**Finding a crystal with a wanted ionisation energy among sheets that contain platinum**

The question was which of 10 sheets that contain platinum has an ionisation energy of 8.04 eV, within 0.09 eV. The ionisation energy had to be calculated with HSE06@PBE in GPAW 26.7.0 for one candidate at a time. The calculations used crystal structures that had previously been relaxed with PBE+D3(BJ).

For each candidate, the band gap has been calculated previously and is given in the following table.

```
candidate	form	band gap (eV)
PtSe2	parallel, Se over a deeper Se	0.498
PtO2	parallel, O over O	3.054
PtS2	parallel, S over Pt	1.979
PdPtCl4	2 layers	2.441
PtTe2	turned 180°, Te over Te	0.617
HfPtS4	single layer	1.536
PtSnS4	3 layers	1.855
Hf4PtSe2S8	single layer	1.607
HfPt2Se6	2 layers	1.050
HfPtSe4	single layer	1.215
```

Earlier results for sheets that contain platinum show that those with a larger band gap mostly have a higher ionisation energy. I used this to guide the choice of candidates.

I began with HfPtSe4, whose ionisation energy came out as 5.54 eV. This value is too low. A larger band gap was called for, so I chose PtO2, at 3.054 eV, which gave 8.09 eV. This is the crystal I was looking for, so the search ends here.